### The band gap of GaInF6 (R-3) as a function of thickness of a film with (11-20) faces

We searched for the thickness of a film with (11-20) faces that brought the band gap of GaInF6 (R-3) to 4.16 eV, to within 0.03 eV, using r2SCAN calculations in VASP 6.6.1. Only a fixed set of settings was available for the simulations: 5.2, 7.8, 10.3 and 12.9 Å.

Starting at 7.8 Å, the calculation returned 4.24 eV. That was too high, and a single run could not show which way to go, so a second run followed at 10.3 Å. It gave 4.14 eV. That settled it. The result lay within the tolerance, and two runs had been enough.